### Finding the pressure that gives Se (P3_221) a chosen minimum direct gap

Our goal: tune the pressure until the minimum direct gap of Se (P3_221) comes to 0.368 eV, to within 0.010 eV. Each run is a PBE+D3(BJ) calculation done in VASP 6.6.1. Keep in mind that runs are possible only at 0, 0.5, 1 and 1.5 GPa, and at no other setting.

At 0.5 GPa, our first calculation comes out at 0.428 eV. The result is too high, and we need a second point to know which way to move. At 1 GPa we get 0.369 eV. That falls within the tolerance, so we are done.